This search aims to find which of 14 films that contain tellurium reaches an ionisation energy of 4.856 eV, to within 0.050 eV. The calculations use HSE06@PBE in GPAW, one crystal after another. All values refer to crystal structures that were relaxed beforehand with PBEsol. For every candidate, the band gap is known from previous calculations, as the following table shows.

| candidate | crystal structure | film | band gap (eV) |
|---|---|---|---|
| Pb2Bi2Te5(010) | Cm | 12.7 Å | 1.371 |
| GaInTeS(100) | Pmn2_1 | 8.2 Å | 0.903 |
| ZnCd2Te2Se(11-20) | P3m1 | 4.4 Å | 2.769 |
| Hf3Sn3Te2S10(110) | – | 8 Å, Te at the surface | 1.064 |
| Zn3Te2S(10-10) | – | 11 Å, S at the surface | 2.278 |
| Mg3HgTe3S(11-20) | P3m1 | 4.5 Å | 3.151 |
| YAgTe2(100) | P-42_1m | 10.4 Å | 1.295 |
| Ge2SnTe2Se(010) | Cm | 8.3 Å | 0.973 |
| Ge3SnTe2Se2(010) | Cm | 10.3 Å | 0.874 |
| Zn5Te4Se(100) | I-4 | 18.9 Å | 2.014 |
| Zn4TeSe3(10-10) | – | 14 Å, Te at the surface | 1.867 |
| Sn2PbTe2Se(11-20) | P3m1 | 8.8 Å | 0.977 |
| PbTe(001) | rock salt | 16.1 Å | 1.100 |
| Zn2CdTe3(100) | I-4m2 | 8.8 Å | 2.421 |

Past results for films that contain tellurium suggest that a larger band gap mostly comes with a higher ionisation energy. The search leans on that tendency when picking candidates. First in line is Zn3Te2S(10-10), with a calculated ionisation energy of 5.926 eV. That is too high, so the next candidate should have a smaller band gap: Ge3SnTe2Se2(010), with 0.874 eV. It gives 4.789 eV. On a linear estimate from the last two results, the target lies at a band gap near 0.957 eV. Ge2SnTe2Se(010), with 0.973 eV, is the closest of the remaining crystals and gives 4.854 eV. This result is close enough to the target of 4.856 eV, which makes this crystal the one sought.